This search looks for the biaxial strain in the (10-10) plane at which CdZnS2 (P6_3mc) has a mean nearest-neighbour distance of 2.3630 Å, within 0.0010 Å. Each run uses LDA in SIESTA. Runs are available only at -2, -1, 0, +1 and +2 %.

The first run, at 0 %, gives 2.3603 Å. The last result was too low. The next setting was chosen on the side indicated by a known effect. That effect is that stretching a crystal usually moves its atoms apart. With +1 %, the value is 2.3666 Å. No available setting reaches 2.3630 Å within the tolerance. The bracketing neighbours are 0 % and +1 %. The closest result is 2.3603 Å, from 0 %. A straight line through both results crosses the target at roughly +0.4 %.